**Share of In replaced by Al needed for the target lattice parameter a of GaInAs2 (R3m)**

Using PBEsol in the unnamed code, we search for the share of In replaced by Al at which the lattice parameter a of GaInAs2 (R3m) equals 7.01 Å within 0.01 Å. Only the settings 0, 33.3, 66.7 and 100 % are available for runs.

Run 1 at 0 % gives 7.19 Å.

Result of the first run: too high, at the end of the range of settings. The search therefore continues on the one remaining side, with 33.3 %, which gives 7.10 Å.

The last two runs, joined by a straight line, point to about 67 %. The nearest setting available is 66.7 %, which gives 7.02 Å.

This is close enough to the target, and the search ends after three runs.